Crystals that contain sulfur screened for effective hole mass

Goal: find, among 10 crystals that contain sulfur, a crystal whose effective hole mass is within 0.01 mₑ of 0.41 mₑ. The effective hole mass of each candidate is calculated separately with revPBE in FLEUR. Before the property calculations, each structure was relaxed with PBEsol.

Earlier calculations already provide the band gap for each candidate. These values are:

| candidate | band gap (eV) |
|---|---|
| Zn2TeS (P3m1) | 0.43 |
| TaCu3S4 (P-43m) | 1.96 |
| Ca4Te3S (Pm-3m) | 1.66 |
| Cu4SO (P-43m) | 1.17 |
| Li4SeS (R-3m) | 3.09 |
| Ag4SO (P-43m) | 0.90 |
| Au4SO (P-43m) | 1.17 |
| BeCdSeS (P3m1) | 1.21 |
| Ca4TeS3 (Pm-3m) | 2.07 |
| Ca2TeS (P4/mmm) | 1.76 |

Earlier results show a trend for crystals that contain sulfur. Those whose band gap is larger mostly have a larger effective hole mass, and this guides the selection. For Li4SeS, the first candidate, the effective hole mass comes out at 0.65 mₑ. Above target, so the search moves to Ca4TeS3, with a smaller band gap (2.07 eV), and obtains 0.41 mₑ. This value matches the target of 0.41 mₑ within the tolerance, so the search ends with this crystal.